## Mean nearest-neighbour distance of RuS2 (Pa-3) as a function of strain along [111] under uniaxial stress

The aim is to set the strain along [111] under uniaxial stress so that RuS2 (Pa-3) reaches a mean nearest-neighbour distance of 2.241 Å, to within 0.001 Å. Calculations with PBE in VASP are used for this. Runs are only possible at -4.5, -3, -1.5 and 0 %.

We start at 0 %. The result is 2.262 Å. The result so far is too high. Physics gives a guide here: stretching a crystal usually moves its atoms apart. Following it, we choose -3 % and obtain 2.247 Å.

A straight line through the last two runs reaches the target at about -4.2 %. The nearest setting available is -4.5 %. It gives 2.241 Å. That is close enough to 2.241 Å. The search stops after three runs.